**Matching of a target shear modulus within a set of crystals of two elements**

A shear modulus of 47.2 GPa, within 3.0 GPa, is sought among 9 crystals of two elements. For this purpose, the candidates are calculated individually with the unnamed plane-wave code at the LDA level. The following table lists the formation energy of the candidates as determined in earlier calculations.

```
candidate           formation energy (eV/atom)
Si11Sn (R3)                             0.0493
MoPb2 (P6_222)                          0.6444
SiGe (zinc blende)                      0.0123
WSi2 (I4/mmm)                          -0.4409
Si3Ge (P2/m)                            0.0079
FeCo (CsCl type)                        0.0231
LiAg7 (Fm-3m)                          -0.0769
Al3Fe5 (Cmmm)                          -0.3411
TiO2 (C2/m)                            -3.4021
```

In earlier results for crystals of two elements, the formation energy and the shear modulus mostly change in opposite directions. This relation, limited to crystals of two elements, served as a guide in the search.

Starting with Si3Ge, a value of 60.9 GPa is obtained. As the value exceeds the target, a candidate with a higher formation energy is chosen, namely Si11Sn (0.0493 eV/atom), which yields 57.4 GPa. Since the value is too high, the search moves to a higher formation energy. For MoPb2, with 0.6444 eV/atom, 48.5 GPa is obtained. This is within the tolerance of the target, 47.2 GPa, and this crystal is therefore identified as the one sought. The search ended after three runs.